**Finding the biaxial strain in the (0001) plane that gives ZrSe2 (CdI2 type) a chosen density**

At what biaxial strain in the (0001) plane does the density of ZrSe2 (CdI2 type) reach 5.204 g/cm³, within 0.010 g/cm³? We answer this with calculations using PET-MAD-S 1.6+D3(BJ) in UPET 0.3.1. Only the following settings are available for runs: 0, +1, +2 and +3 %.

A first calculation at 0 % yields 5.434 g/cm³. Because stretching a crystal usually lowers its density, a result that is too high points toward +1 %. Running at +1 %, we obtain 5.351 g/cm³.

From a straight line through the last two points we estimate +2.8 %. The closest setting available is +3 %, giving 5.199 g/cm³. We can stop here: at +3 % the value is 5.199 g/cm³, close enough to the target of 5.204 g/cm³.